# Search of point defects in crystals that contain silicon for a specified value of substitution energy

Among 11 point defects in crystals that contain silicon, which one has a substitution energy of 0.40 eV, to within 0.07 eV? Candidates are calculated one after the other with MACE-MPA-0 in MACE. The following table gives the change in volume per atom of each candidate, taken from previous calculations.

```
candidate,crystal structure,defect,change in volume (%)
Si2N2O,Cmc2_1,"C-doped, cell of 30 atoms",0.8
SiSn,P3m1,"Sb-doped, cell of 24 atoms",0.0
TiTaSi4,F222,"As-doped, cell of 36 atoms",0.4
Si3C,Pm,"Al-doped, cell of 24 atoms",0.8
ZnSiO3,R3m,"In-doped, cell of 35 atoms",2.1
Si2GeSnC2,P3m1,"Ga-doped, cell of 54 atoms",-1.0
Si3Sn,P-4m2,"As-doped, cell of 32 atoms",-1.6
Si3Ge,P-4m2,"P-doped, cell of 32 atoms",-1.2
Ti2Pt2SiGe,P-4m2,"P-doped, cell of 24 atoms",-0.7
PdPt3Si4,Pm,"Au-doped, cell of 32 atoms",0.8
VCo2Si6,P-3m1,"In-doped, cell of 36 atoms",1.8
```

Previous calculations on point defects in crystals that contain silicon show a tendency for the substitution energy to be higher when the change in volume per atom is larger. This tendency informs the choice of the next candidate.

For C-doped Si2N2O, the first crystal considered, the calculation gives 2.81 eV. The target has been exceeded, which calls for a smaller change in volume per atom. The next candidate is As-doped Si3Sn, with -1.6 %, and the result is -0.19 eV. From the last two results, a linear estimate indicates a change in volume per atom of approximately -1.1 %. The next candidate is therefore P-doped Si3Ge (-1.2 %), with the result -0.12 eV. Being below the target, this result points to a crystal with a larger change in volume per atom. P-doped Ti2Pt2SiGe, whose change in volume per atom is -0.7 %, gives 0.45 eV. At 0.45 eV, the value for P-doped Ti2Pt2SiGe is sufficiently close to 0.40 eV, completing the search after four runs.